Of 9 films with (10-10) faces, the one whose electron affinity equals 3.72 eV to within 0.07 eV is to be identified. Calculations are done singly, with PBEsol+D3(BJ) using GPAW 26.7.0. The structures used here are those obtained from a relaxation with PBEsol. Earlier calculations provide the band gap for every candidate, as given in the following table.

| candidate | crystal structure | film | band gap (eV) |
|---|---|---|---|
| ZnBe3Cd2Te3Se3(10-10) | P31m | 12.2 Å | 1.8 |
| AlAs(10-10) | wurtzite | 10.4 Å | 1.5 |
| GaN(10-10) | wurtzite | 5.5 Å | 2.0 |
| GaInO3(10-10) | P6_3/mmc | 5.8 Å | 1.3 |
| MgO(10-10) | wurtzite | 11.4 Å | 2.8 |
| SiC(10-10) | P6_3mc | 10.7 Å, H-capped | 2.5 |
| Ga3Sb2P(10-10) | – | 11 Å, P at the surface | 0.4 |
| Ga3Sb2As(10-10) | – | 11 Å, As at the surface | 0.6 |
| GaSb(10-10) | wurtzite | 14.9 Å | 0.4 |

The choice is guided by a trend seen in earlier results for films with (10-10) faces: where the band gap is larger, the electron affinity is mostly smaller. For MgO(10-10), the first candidate, the calculation gave 2.72 eV. As the value is too low, the search moved to a smaller band gap, choosing ZnBe3Cd2Te3Se3(10-10) (1.8 eV). The calculation gave 3.71 eV. This identifies the crystal in question, and no further candidates were examined.